Locating a desired value of maximum zone-centre phonon frequency without LO shift among crystals that contain bismuth

Which of 9 crystals that contain bismuth comes to a maximum zone-centre phonon frequency without LO shift of 143.9 cm⁻¹, within 20.0 cm⁻¹, was determined through successive LDA calculations in SIESTA, one candidate per run. For each candidate, the volume per atom had already been calculated. These values are as follows.

```
candidate  structure  volume per atom (Å³)
AuBiPI           R3m                26.536
Bi2Se3          R-3m                27.877
GaAg2BiO4      P-3m1                14.305
Bi2S3           R-3m                24.416
BiTeF         P6_3mc                25.985
GaAu2BiO4      P-3m1                14.102
Bi2Te2Se        R-3m                31.508
Pb2Bi2Se5      P-3m1                27.703
Bi2Te3          R-3m                33.177
```

The choice was guided by earlier results for crystals that contain bismuth, in which a larger volume per atom usually accompanied a lower maximum zone-centre phonon frequency without LO shift. Starting with Bi2Se3, the calculation gives a maximum zone-centre phonon frequency without LO shift of 183.1 cm⁻¹. This is too high, so a crystal with a larger volume per atom is taken next: Bi2Te2Se, with a volume per atom of 31.508 Å³. It gives 152.8 cm⁻¹. Its result meets the target of 143.9 cm⁻¹ within the tolerance, which identifies it as the crystal sought.